Searching crystals that contain silicon for a given refractive index

Among 10 crystals that contain silicon, we look for one with a refractive index within 0.1 of 2.6. Calculations with r2SCAN+D3(BJ)-ATM in the unnamed code are run for one candidate at a time.

For each candidate the minimum direct gap is already known from earlier calculations:

| candidate | structure | minimum direct gap (eV) |
|---|---|---|
| Zn2SiSnO6 | R3 | 2.9 |
| La2Si2O7 | P2_1/m | 5.5 |
| SiSeS | P3m1 | 1.8 |
| SiGeSn2O8 | I-4m2 | 2.6 |
| Hf2SiSnO8 | I-4m2 | 4.2 |
| SiO2 | P3_221 | 6.9 |
| Zr2SiGeO8 | I-4m2 | 5.5 |
| Cs2SiF6 | Fm-3m | 8.2 |
| MgSiAs2 | I-42d | 1.5 |
| Ti2SiGeO8 | I-4m2 | 3.2 |

For crystals that contain silicon, earlier results show that minimum direct gap and refractive index mostly move in opposite directions: a larger minimum direct gap usually means a lower refractive index. The choice follows from this.

The search starts with SiO2, which gives 1.6. To bring the value up, we pick a crystal whose minimum direct gap is smaller: SiSeS, at 1.8 eV. The result is 2.7. The search is therefore complete after two runs, and this crystal is the answer.